Using PBEsol in CP2K 2026.2, runs at several settings of the pressure are made until the change in volume per atom of ZrGeO4 (Cmmm) lies within 0.1 % of -2.3 %. Calculations are available only at 1.5, 3, 4.5 and 6 GPa.

We start at 4.5 GPa, which gives -2.1 %.

The value is above the target. Since a single run gives no direction, a second run follows at 6 GPa, with -2.7 %.

The search ends without a match. Settings 4.5 GPa and 6 GPa are neighbours and bracket -2.3 %, yet both results fall outside the tolerance. The nearest result is -2.1 %, from 4.5 GPa, and a straight line between the two gives the target at roughly 5.0 GPa.